Here is how I searched 8 crystals that contain oxygen for a maximum instantaneous d-shell moment of 1.45 μB, to within 0.02 μB. Each candidate was calculated separately with PBEsol+DMFT in w2dynamics 1.1.5 on the bands of Quantum ESPRESSO 7.5. I should mention that the geometries were relaxed beforehand with r2SCAN. The calculations assume a paramagnet at 600 K.

Here is the maximum lasting d-shell moment for each candidate, taken from earlier calculations:

| candidate | max. lasting moment of a d shell (μB) |
|---|---|
| BiFeO3 (R3m) | 4.68 |
| TiNiO3 (R-3) | 1.84 |
| Al3W2MoO12 (C2/m) | 0.68 |
| TiVO4 (I4_1md) | 0.78 |
| CaNiO2 (P4/mmm) | 1.76 |
| Sr2ZrNbO6 (I4/m) | 0.34 |
| NaTi2O4 (Imm2) | 0.11 |
| ZrTiO2 (P321) | 0.05 |

For crystals that contain oxygen, previous results suggest that a larger maximum lasting d-shell moment tends to mean a larger maximum instantaneous d-shell moment, and I picked candidates accordingly.

1. The first candidate was NaTi2O4. Its maximum instantaneous d-shell moment is 1.28 μB.
2. Too low. Next I took Sr2ZrNbO6, whose maximum lasting d-shell moment is larger (0.34 μB), and got 1.47 μB.

So the answer is Sr2ZrNbO6, with 1.47 μB. I needed two runs to get there.